## The density of Co11Rh (Pmm2) as a function of biaxial strain in the (100) plane

Calculations with PBEsol in VASP are used to answer one question: at which biaxial strain in the (100) plane does Co11Rh (Pmm2) reach a density of 9.62 g/cm³, within 0.04 g/cm³? Only a fixed set of settings can be run: 0, +1.5, +3 and +4.5 %.

We start at +4.5 %. The result is 9.18 g/cm³.

Here the result is too low. Since stretching a crystal usually lowers its density, we can tell where to look rather than guess. The next run uses +3 %, and it yields 9.37 g/cm³.

From the last two points, a straight line predicts the target at roughly +1.0 %. At +1.5 %, the nearest available setting, we get 9.55 g/cm³.

We moved in the right direction, but not far enough. So we continue to 0 %, which gives 9.73 g/cm³.

We have now tried 0 % and +1.5 %, which sit next to each other among the settings. Their results lie on either side of 9.62 g/cm³, but neither is close enough. The best we can report is +1.5 %, with 9.55 g/cm³. A straight line between the two points meets the target at roughly +0.9 %.

For reference, all of these runs are collected in the table that follows. They appear in the order in which they were carried out.

```
strain (%)	density (g/cm³)
4.5	9.18
3	9.37
1.5	9.55
0	9.73
```